Adjustment of the mean nearest-neighbour distance of CoNiPt2Si2 (R3m) by variation of pressure

This section determines the pressure required for CoNiPt2Si2 (R3m) to reach a mean nearest-neighbour distance of 2.3147 Å within 0.0020 Å. All runs were performed in GPAW 26.7.0 at the PBEsol level. The runs are restricted to the settings 0, 3, 6 and 12 GPa.

The first run, at 0 GPa, gave 2.3187 Å. Because pressure usually brings the atoms closer together, a result that is too high indicates on which side the next setting lies. 6 GPa was therefore run, giving 2.2971 Å. Since the target is bracketed by the runs at 0 GPa and 6 GPa, the next run was placed at 3 GPa, giving 2.3076 Å. It was found that 2.3147 Å falls between the results for 0 GPa and 3 GPa, which are neighbouring settings, while neither result is within the tolerance. The search was therefore ended without a match. 0 GPa is the closest, at 2.3187 Å. A linear estimate places the target at about 1.1 GPa.